Which of the crystals of space group I-42m that contain arsenic has the wanted linear thermal expansion coefficient at 300 K

This record follows a search through 9 crystals of space group I-42m that contain arsenic for a linear thermal expansion coefficient at 300 K of 22.63 ×10⁻⁶/K, within 0.70 ×10⁻⁶/K. Each candidate is calculated in turn with PBEsol, using VASP 6.6.1.

The shear modulus of each candidate is known from earlier calculations and is listed below.

```
candidate	shear modulus (GPa)
In4SbAs3	24.6
AlGa2InAs4	37.1
AlIn3As4	29.5
GaAl3As4	40.2
Na4Mg3ZnAs4	22.0
Al4SbAs3	36.1
Ga4SbAs3	39.4
In4AsP3	30.8
Na4MgZn3As4	23.9
```

We rely on a trend seen in earlier results for crystals of space group I-42m that contain arsenic. Those with a higher shear modulus mostly have a smaller linear thermal expansion coefficient at 300 K. For the first candidate, AlIn3As4, the linear thermal expansion coefficient at 300 K comes out as 4.34 ×10⁻⁶/K. The value lies below the target. The next candidate, Na4Mg3ZnAs4, has a lower shear modulus of 22.0 GPa and yields 22.41 ×10⁻⁶/K. That matches the target of 22.63 ×10⁻⁶/K, so this crystal is the one sought.